For SrCa2P2O8 (R-3m), the aim is a band gap of 7.49 eV, within 0.01 eV. The strain along [0001] under uniaxial stress is varied, and each setting is calculated with HSE06@PBE in GPAW. The crystal structures were relaxed beforehand with r2SCAN. No settings other than 0, +1.2, +2.4 and +3.6 % can be run.

The first setting tried is +3.6 %. It gives 7.34 eV. The first run used an extreme setting, and its value was too low. Only settings on one side therefore remain. The next run uses +1.2 %. It gives 7.45 eV. Fitting a straight line through the last two runs suggests about +0.3 %. At 0 %, the nearest available setting, the value is 7.49 eV. With this value the target is reached within the tolerance. The search is complete.

Table 1 gathers the runs described in this section. Each row corresponds to one run, in the order performed.

| strain (%) | band gap (eV) |
|---|---|
| 3.6 | 7.34 |
| 1.2 | 7.45 |
| 0 | 7.49 |